Question: which pressure gives BaSrTi2O6 (Pmm2) a lattice parameter a of 3.893 Å, to within 0.004 Å? Runs with UPET at the PET-OMAD-S+D3(BJ) level settle it. We can run at 0, 3, 6 and 9 GPa and at no other setting.

A first calculation at 9 GPa yields 3.848 Å. Because pressure usually shortens the lattice parameters, a result that is too low points to 6 GPa. That run gives 3.866 Å. The step helped but fell short. A run further on, at 3 GPa, gives 3.885 Å. Right direction, too short a step. Going on to 0 GPa gives 3.903 Å. The target of 3.893 Å falls between the results for 0 GPa and 3 GPa, two adjacent settings, and neither result is within tolerance. So no setting fits. The closest is 3 GPa (3.885 Å), and a straight line between the two meets the target at roughly 1.7 GPa.